Here the question is which crystal among 10 point defects in crystals that contain carbon reaches a change in volume per atom of 0.651 %, within 0.100 %. We calculate the change in volume per atom candidate by candidate with PBE in GPAW 26.7.0.

Earlier calculations already give the distance to the site's neighbours for each candidate, as listed in the following table.

```
candidate	crystal structure	defect	mean distance to neighbours (Å)
V2AlC	P6_3/mmc	In-doped, cell of 32 atoms	2.8652
SiGe4C	P3m1	Al-doped, cell of 24 atoms	2.4247
ZrSiC2	P3m1	11.1% Ga	2.1451
Nb4AlC3	P6_3/mmc	25% Zn	3.0058
TaSiC2	P6_3mc	B-doped, cell of 32 atoms	1.7913
WC	WC type	25% Mo	2.2061
Si3Ge5C2	Cm	20% Sb	2.6561
NbWCN	P3m1	16.7% Ti	2.2364
AlAuC2N4	C2/m	25% B	1.3423
Ta5VC6	P-3m1	20% W	2.1967
```

For point defects in crystals that contain carbon, earlier results suggest that a larger distance to the site's neighbours mostly goes with a larger change in volume per atom. This trend helps us decide which candidate to try next. The calculation for NbWCN with 16.7% Ti, our first candidate, yields -0.567 %. Too low. A crystal with a larger distance to the site's neighbours should bring us closer, so we try Si3Ge5C2 with 20% Sb with 2.6561 Å, which gives 4.761 %. A straight line through the last two results puts the target at a distance to the site's neighbours of about 2.3323 Å. Of the candidates left, Al-doped SiGe4C is closest, at 2.4247 Å. It gives -0.074 %. At this point the search comes to an end without finding the crystal it was meant to find. What we have learned so far, together with the guiding rule, narrows the expected distance to the site's neighbours to the range from 2.4247 Å to 2.6561 Å, but no candidate left untried has a value in that range. Of all the crystals computed, Al-doped SiGe4C came closest, with -0.074 %.